Using PBE in VASP, I search for the pressure at which the lattice parameter a of HfWMo2N4 (P2/m) equals 4.9532 Å, within 0.0020 Å. For this question, I am limited to 0, 2, 4, 6 and 8 GPa.

The first run, at 0 GPa, gives 4.9958 Å. My result is too high at this point. Since pressure usually shortens the lattice parameters, the next setting should be 2 GPa. It gives 4.9846 Å.

If I draw a straight line through the last two results, it meets the target near 7.6 GPa. I run the closest available setting, 8 GPa, and obtain 4.9529 Å. The result is close enough to the target, so I end the search after three runs.